My aim was a crystal with an effective hole mass of 1.2 mₑ, within 0.1 mₑ, chosen from 13 crystals that contain yttrium. I calculated each candidate's effective hole mass in turn with r2SCAN in the unnamed plane-wave code. For each candidate, the band gap is known from earlier calculations. Here are the values.

| candidate | structure | band gap (eV) |
|---|---|---|
| Y3Ga2InN6 | P3m1 | 1.243 |
| YAlGaN3 | Cm | 2.687 |
| YSc3GaN5 | R3m | 0.705 |
| YAlGa6N8 | C2/m | 0.587 |
| Y3AlInN5 | Imm2 | 1.348 |
| YSc2AlN4 | R3m | 0.592 |
| YAlN2 | P-6m2 | 0.839 |
| YScAg2S4 | Cmm2 | 1.266 |
| YGaIn2O6 | R3 | 2.827 |
| Y2BeAs2Te | P-6m2 | 1.221 |
| Y6AlInN8 | C2/m | 1.111 |
| LuYV2O8 | I-4 | 3.056 |
| LaYAl2O6 | P-3m1 | 4.155 |

In earlier results for crystals that contain yttrium, a larger band gap is mostly paired with a larger effective hole mass. I used that pattern to decide which candidate to try.

The first candidate is LuYV2O8, and its effective hole mass comes out as 2.2 mₑ. Since the value is too high, I chose Y3AlInN5, with a band gap of 1.348 eV, which is smaller. The result is 0.5 mₑ. Falling short of the target, I turned to a crystal with a larger band gap, YAlGaN3 at 2.687 eV. It gives 1.2 mₑ. This crystal fits the target of 1.2 mₑ, and I stopped there after three runs.